To find the biaxial strain in the (001) plane at which the Fermi velocity of VC (rock salt) comes to 4.46 ×10⁵ m/s, give or take 0.01 ×10⁵ m/s, I did a series of PBE runs in CP2K. I have -1.6, -0.8, 0, +0.8 and +1.6 % to choose from when setting up runs, and nothing in between.

Starting at 0 %, I get 4.60 ×10⁵ m/s.

The value is above the target. To see which direction lowers it, I ran +1.6 % next and got 4.46 ×10⁵ m/s. That is within the tolerance, so the search ends here.